The question here is at which biaxial strain in the (001) plane the mean nearest-neighbour distance of Sc2AlN3 (Immm) reaches 2.1097 Å, within 0.0020 Å, and we answer it with r2SCAN calculations in VASP. The calculations can only be carried out at -3, -1.5, 0, +1.5 and +3 %, so the answer has to come from among these settings.

The search begins at +3 %, where the value is 2.1568 Å. Our current value is too high. Physics points the way here: stretching a crystal usually moves its atoms apart. Following that, we moved to +1.5 % and obtained 2.1434 Å. That moved in the right direction without reaching the target, so we continue to 0 % and get 2.1309 Å. Fitting a straight line through the two most recent results gives about -2.5 %, and the nearest setting, -3 %, yields 2.1091 Å. That is close enough to the target of 2.1097 Å, and no further runs are needed.